### Searching crystals of space group Pmm2 for a wanted minimum direct gap

The task is to find, among 9 crystals of space group Pmm2, a crystal with a minimum direct gap of 0.701 eV within 0.040 eV. We calculate one candidate after another with PBE+D3(BJ), using GPAW 26.7.0.

The following table shows the formation energy of the candidates, which earlier calculations provide.

| candidate | formation energy (eV/atom) |
|---|---|
| Zr3HfSe8 | -1.21 |
| Y2HSe2I | -1.60 |
| BNO2 | -0.69 |
| Zn3CdSn2O6 | -1.08 |
| CdSnO2 | -1.02 |
| AlGaSbAs | -0.20 |
| Sn3PbO4 | -1.30 |
| MgSnO2 | -1.79 |
| Zr3TiSe8 | -1.14 |

Among crystals of space group Pmm2, a higher formation energy mostly goes with a smaller minimum direct gap, according to earlier results. This guides which candidate I pick next.

1. The search opens with MgSnO2, which gives 1.479 eV.
2. To bring the result down, we look for a crystal with a higher formation energy. Zr3TiSe8, at -1.14 eV/atom, gives 0.472 eV.
3. A linear estimate from the last two results points to a formation energy of about -1.29 eV/atom. Sn3PbO4 comes closest among those left, with -1.30 eV/atom, and gives 1.797 eV.
4. We fit a straight line to the last two results and obtain a formation energy of about -1.17 eV/atom for the target. The closest remaining candidate, Zr3HfSe8 with -1.21 eV/atom, gives 0.717 eV.

The result falls within the tolerance, so this is the crystal the search is after.